Using VASP with G0W0@PBE, we locate the biaxial strain in the (111) plane at which NaF (rock salt) reaches a minimum direct gap of 10.69 eV to within 0.01 eV. The geometries stem from an earlier relaxation at the PBEsol level. The available settings are limited to -0.75, 0, +0.75 and +1.5 %.

Our starting point is +0.75 %, with a result of 10.54 eV. The value falls short of the target. To find the direction, we run a second calculation at +1.5 %, which gives 10.45 eV.

From a straight line through the two most recent runs, the target lies at roughly -0.50 %. At -0.75 %, the closest available setting, we find 10.69 eV. This lies within the tolerance of the target, and the search ends here.